At which strain along [0001] under uniaxial stress does the band gap of BaTiO3 (R3m) come to 2.50 eV, within 0.02 eV? Runs with PBE in FLEUR were made to find out. The crystal structures had been relaxed with PBEsol beforehand. Only the settings -3, -1.5, 0, +1.5 and +3 % were available for the runs.

The run at 0 % came first and gave 2.29 eV. The result fell short of the target, but a single run gave no direction. A second run at -3 % gave 2.07 eV.

From the last two runs, a linear estimate pointed to about +2.9 %. At +3 %, the nearest setting available, the result was 2.51 eV. The result fell within the tolerance, and no further runs were needed.